Candidates for a target net spin moment per atom among crystals of space group Immm

Target: a net spin moment per atom of 4.92 μB, within 0.08 μB, among 11 crystals of space group Immm. Each candidate is calculated separately with PBE+U in VASP.

The volume per atom of each candidate, known from earlier calculations, is listed below.

| candidate | volume per atom (Å³) |
|---|---|
| V4Cu3AgO12 | 10.1 |
| SrCa2Fe2O5 | 13.8 |
| BaSrV2O7 | 13.4 |
| BaSr2Mn2O5 | 16.1 |
| EuFeCo4 | 14.6 |
| Eu12Rh5Sb | 30.5 |
| NaFe3Ir4O12 | 11.1 |
| Ba2SrNi2O5 | 16.1 |
| Gd3Ni4Si4 | 16.4 |
| Zn2Ni11O13 | 9.5 |
| EuFe10W2 | 13.6 |

Among crystals of space group Immm, a larger volume per atom mostly goes with a larger net spin moment per atom, according to earlier results. The choice of the next candidate follows this trend.

BaSr2Mn2O5 is taken first. Result: 0.91 μB. Too low. Moving to a larger volume per atom, Eu12Rh5Sb (30.5 Å³) is calculated next and gives 4.86 μB. This is within the tolerance of the target, so this crystal is the one sought.